The goal here is to find the biaxial strain in the (0001) plane at which Ge2Sb2Te5 (P-3m1) has a density of 5.922 g/cm³, within 0.010 g/cm³. We answer this with rVV10, using the unnamed code. The set of allowed settings is limited to -1.2, 0, +1.2 and +2.4 %.

We start at 0 %. This gives 5.994 g/cm³. We know that stretching a crystal usually lowers its density. With the current value too high, this points to +1.2 % as the next setting, which gives 5.922 g/cm³. Since this is close enough to 5.922 g/cm³, the search is complete.